# Tuning the volume per atom of Sn8Te2Se3S3 (Pm) by strain along [100] under uniaxial stress

The aim is to find the strain along [100] under uniaxial stress that gives Sn8Te2Se3S3 (Pm) a volume per atom of 27.72 Å³, to within 0.03 Å³. Runs with rev-vdW-DF2 in VASP settle the question. Runs are available only at the following settings: -3, -1.5, 0, +1.5 and +3 %.

The first calculation is done at 0 % and comes out at 27.89 Å³. At this point the value is too high. We know that stretching a crystal usually gives it more volume. Following that, the next choice is -1.5 %, and the result is 27.73 Å³. This is close enough to 27.72 Å³, so no further runs are needed.